Among 11 point defects in crystals that contain zinc, a crystal is sought with a defect formation energy of 9.307 eV, within a tolerance of 0.200 eV. The defect formation energy of each candidate is calculated in turn with SevenNet-l3i5+D3(BJ), using SevenNet 0.13.0. Earlier calculations provide the outward shift of the neighbours for every candidate, as given in the following table.

```
candidate   crystal structure                                                                 defect  mean outward shift of neighbours (Å)
ZnGa2O4                spinel                                           Ga vacancy, cell of 27 atoms                                  0.17
Ti3Zn2O8                 R-3m                              O vacancy (4-fold site), cell of 25 atoms                                 -0.04
Rb2CaZnF6              P4/mmm                             F vacancy (next to 1 Zn), cell of 29 atoms                                 -0.01
ZnCd2TeSe2                 Cm                   Se vacancy (next to 2 Cd and 2 Zn), cell of 35 atoms                                 -0.07
ZnH2O2                      –                                     H vacancy, sheet, cell of 34 atoms                                  0.06
ZnN2O6                   Pa-3                                            O vacancy, cell of 35 atoms                                 -0.07
Mg3Zn4SeS6                 Cm                             Mg vacancy (site 1 of 3), cell of 27 atoms                                 -0.16
Zn3HgS4                 P-4m2  Hg vacancy, +1.2% biaxial strain in the (001) plane, cell of 31 atoms                                 -0.31
Zn3CdSn2O8               Imm2                                    Cd-on-Sn antisite, cell of 28 atoms                                  0.16
ZnAl2Se4                  I-4                                           Zn vacancy, cell of 34 atoms                                 -0.21
ZnO               zinc blende                                            O vacancy, cell of 31 atoms                                 -0.22
```

Earlier results for point defects in crystals that contain zinc show that those with a larger outward shift of the neighbours mostly have a higher defect formation energy, and this guides the choice of candidates.

The search begins with the O vacancy in ZnO, whose defect formation energy is calculated to be 1.156 eV. Being too low, this value points to a crystal with a larger outward shift of the neighbours. The Ga vacancy in ZnGa2O4, with 0.17 Å, is calculated next and gives 9.353 eV. The result matches the target of 9.307 eV, so this crystal is the one sought.